Search over thickness of a film with (001) faces for a target electron affinity of InI (Cmcm)

Which thickness of a film with (001) faces gives InI (Cmcm) an electron affinity of 3.235 eV, within 0.010 eV? Runs with r2SCAN in VASP 6.6.1 settle it. Only 4.7, 7, 9.3 and 11.7 Å are available as settings for the runs.

The run at 9.3 Å comes first and returns 3.360 eV.

That is too high, and one run does not show which way to go, so a second run follows at 4.7 Å: 3.237 eV.

That meets the target 3.235 eV within the tolerance. Search complete after two runs.